Task: among 13 crystals of two elements, find one with a minimum direct gap of 0.60 eV, within 0.10 eV. Each candidate is calculated separately with GFN1-xTB in tblite 0.8.0. The crystal structures were relaxed beforehand with PBEsol, a different method from the one used for these values. Each candidate's mean atomic mass is given below. It does not need to be calculated:

\begin{tabular}{lr}
\hline
candidate & mean atomic mass (u) \\
\hline
Si13Ge (Cm) & 31.3 \\
Si2C3 (R3m) & 18.4 \\
Si4Ge (R3m) & 37.0 \\
Si7Ge (R3m) & 33.7 \\
Si7Ge3 (R3m) & 41.4 \\
Si3Ge (R3m) & 39.2 \\
Si13Ge (R3m) & 31.3 \\
SiC (rock salt) & 20.0 \\
Si4Ge (R-3m) & 37.0 \\
SiC (zinc blende) & 20.0 \\
Si9Ge (R3m) & 32.5 \\
SiGe (Cm) & 50.4 \\
Si15Ge (P3m1) & 30.9 \\
\hline
\end{tabular}

Among crystals of two elements, earlier results show that a higher mean atomic mass mostly goes with a smaller minimum direct gap. We use this to choose the next candidate. The first candidate is Si15Ge, with a minimum direct gap of 0.80 eV. Since the result is too high, we pick a crystal with a higher mean atomic mass, namely Si13Ge (Cm) (31.3 u), and get 0.66 eV. Here the search ends, since this is the crystal we wanted.